## Search among crystals that contain molybdenum for a target density

Among 14 crystals that contain molybdenum, one with a density of 4.8 g/cm³ is sought. The tolerance is 0.4 g/cm³. Candidates are calculated one after another with SevenNet-l3i5 in SevenNet.

The table below lists the known mean atomic mass of each candidate.

| candidate | mean atomic mass (u) |
|---|---|
| BaMoS3 (P6_3/mmc) | 66 |
| Ti3Al2Mo3C4 (P3m1) | 44 |
| AlNiWMo (F-43m) | 91 |
| Ta2WMo (Heusler) | 160 |
| MoPbO4 (I4_1md) | 61 |
| Ti2Cr2MoN5 (R3m) | 37 |
| MoSi2C3 (P3m1) | 31 |
| Rb4MoS4 (P-43m) | 63 |
| Mo3Ge (Pm-3n) | 90 |
| WMo3 (Cmmm) | 118 |
| Al12Mo (Im-3) | 32 |
| Rb2HgMoF6 (Fm-3m) | 58 |
| Hf2Ti3Mo3N8 (Pm) | 56 |
| HfWMo2N4 (P2/m) | 76 |

For crystals that contain molybdenum, earlier results link mean atomic mass and density. A higher value of one mostly comes with a higher value of the other. The choice of candidates follows this.

The first run is for Rb4MoS4. It gives 3.0 g/cm³. The result is too low. So the search turns to a higher mean atomic mass. The choice is HfWMo2N4, at 76 u. Its result is 12.0 g/cm³. A linear estimate from the last two results gives a mean atomic mass of about 66 u. The closest remaining candidate is BaMoS3, with 66 u. Its result is 4.8 g/cm³. The target of 4.8 g/cm³ is reached within the tolerance. This crystal is the answer, found after three runs.